Question: which of 10 sheets that contain oxygen has an electron affinity of 0.868 eV, within 0.200 eV? The electron affinity is calculated with PBE+D3(BJ) in CP2K 2026.2, one candidate at a time. The band gap of every candidate is known from earlier calculations and listed below.

| candidate | form | band gap (eV) |
|---|---|---|
| Hg6Si2O7 | 2 layers | 1.655 |
| LuBiS2O | single layer | 0.949 |
| LaIO | single layer | 3.892 |
| LiIO4 | 2 layers | 1.431 |
| NaBH4O4 | 2 layers | 5.044 |
| AlOF | single layer | 5.881 |
| SI2O6 | single layer | 2.054 |
| LiPH2O2 | single layer | 5.781 |
| Bi2S2O | 2 layers | 0.681 |
| IO3 | single layer | 1.683 |

Among sheets that contain oxygen, those whose band gap is larger have mostly shown a smaller electron affinity in earlier results. The search uses this as a guide.

1. First candidate: Bi2S2O, with an electron affinity of 4.513 eV.
2. This is too high. The next candidate should have a larger band gap. LaIO, at 3.892 eV, gives 2.810 eV.
3. The result is too high. Next comes LiPH2O2, whose band gap is larger (5.781 eV). It gives 0.542 eV.
4. The result is too low. Next comes NaBH4O4, whose band gap is smaller (5.044 eV). It gives 0.735 eV.

That matches the target of 0.868 eV, so this is the crystal sought, found after four runs.